This report tracks a search: we vary the biaxial strain in the (001) plane for LaAlO3 (I4/mcm) until its band gap reaches 3.628 eV within 0.030 eV, calculating with PBE in VASP 6.6.1. At present the workflow accepts just the settings 0, +1, +2 and +3 %.

The first run, at 0 %, gives 3.566 eV.

At the outermost setting the first run gives a value that is too low. The remaining candidates all lie on one side, and the next run, with +1 %, gives 3.700 eV. The results for the neighbouring settings 0 % and +1 % straddle 3.628 eV, and neither is close enough. The search settles on 0 %, the closer of the two, with 3.566 eV. A linear fit between them reaches the target at about +0.5 %.